The question was at which shear strain between [010] and [100] the mean nearest-neighbour distance of AuTe2I (Pmma) would come to 2.9295 Å, with a tolerance of 0.0005 Å. Calculations with PBE in SIESTA were used to answer it. Calculations were possible only at 0, +1.5, +3 and +4.5 %, so the search was restricted to these settings.

At 0 %, the first calculation gave 2.9319 Å.

The opening run sat at one end of the range of settings, and its result was too high. That left settings on one side only, and the run at +3 % that followed gave 2.9254 Å.

A straight line through the last two runs reached the target at about +1.1 %. The nearest available setting was +1.5 %, which gave 2.9292 Å.

This was close enough to the target, and we stopped the search at that point.